Dependence of the band gap of TiSnPb2O6 (P4mm) on biaxial strain in the (110) plane

Calculations with PBEsol in GPAW 26.7.0 are used to locate the biaxial strain in the (110) plane at which the band gap of TiSnPb2O6 (P4mm) equals 1.39 eV to within 0.01 eV. Runs are available only at 0, +1.2, +2.4 and +3.6 %.

At 0 %, the starting point, the result is 1.66 eV. A run at one limit of the range gave a value that is too high. The search can only move inward from there. Next comes +2.4 %, with a result of 1.54 eV. The change was in the right direction but too small. Going further, to +3.6 %, gives 1.39 eV. The result matches the target of 1.39 eV within the tolerance, so the search stops after three runs.

The table below lists all runs described above in the order in which they were made.

```
strain (%)  band gap (eV)
0                    1.66
2.4                  1.54
3.6                  1.39
```